Matching a target mean nearest-neighbour distance within crystals of space group P6_3mc

Which of 16 crystals of space group P6_3mc comes to a mean nearest-neighbour distance of 1.90 Å, give or take 0.04 Å? To find out, MACE-MPA-0 calculations in MACE are run for one candidate at a time. The following table lists the candidates with the mean atomic mass of each, taken as known.

| candidate | mean atomic mass (u) |
|---|---|
| La7Pd3 | 129 |
| SiC | 20 |
| Sc5C3N | 31 |
| Ti2AlN3 | 27 |
| LiGaGe | 50 |
| ZnCd2Te3 | 112 |
| TaCuS2 | 77 |
| CaIn2SbP | 84 |
| Ge3C | 57 |
| ZrTiMoC | 62 |
| NbAlWC | 79 |
| HfNbAlC | 78 |
| Sr3GaPO7 | 40 |
| RuWCN | 78 |
| Zn3HgS4 | 66 |
| TiCuSn | 77 |

The choice is guided by earlier results for crystals of space group P6_3mc, in which the mean atomic mass and the mean nearest-neighbour distance mostly rise together.

First to be calculated is CaIn2SbP, which comes out at 2.82 Å. That is too high, so a crystal with a lower mean atomic mass is chosen next: SiC, whose mean atomic mass is 20 u. It gives 1.90 Å. With this the result falls inside the tolerance, which identifies the crystal that was looked for.